## Finding the thickness of a film with (001) faces that gives LiCl (rock salt) the wanted band gap

At which thickness of a film with (001) faces does the band gap of LiCl (rock salt) come to 7.110 eV, within 0.003 eV? We answer this with HSE06@PBE calculations in GPAW. Before these calculations, all structures were relaxed with PBEsol. The settings we can compute are limited to 7.7, 10.2, 12.8 and 15.4 Å.

The starting point is 7.7 Å, with a result of 7.012 eV.

A first run at the outermost setting gave a value that was too low. The only way to go from there is toward the other end, so we tried 12.8 Å next and got 7.109 eV.

The run at 12.8 Å gives 7.109 eV, which meets the target. The search took two runs.